This search targets a maximum zone-centre phonon frequency without LO shift of 141.6 cm⁻¹, within 8.0 cm⁻¹, among 8 crystals of two elements. Each candidate is calculated separately with HSE06 in the unnamed code. The table lists the bulk modulus for every candidate, taken from previous calculations.

```
candidate             bulk modulus (GPa)
Cu2C (antifluorite)                  180
NbMo (CsCl type)                     235
ThBi (NiAs type)                      72
Al2Co (antifluorite)                 129
PdSn2 (fluorite)                      91
WMo (CsCl type)                      310
PtAs (NiAs type)                     153
RhSn2 (fluorite)                     118
```

Prior data on crystals of two elements link a higher bulk modulus with a higher maximum zone-centre phonon frequency without LO shift in most cases. This relation directs the search.

1. For Al2Co, the first candidate, the maximum zone-centre phonon frequency without LO shift comes out as 333.9 cm⁻¹.
2. Since the value lies above the target, we choose PdSn2, a crystal with a lower bulk modulus (91 GPa). It returns 140.8 cm⁻¹.

This crystal meets the target of 141.6 cm⁻¹ within the tolerance, so the search stops here.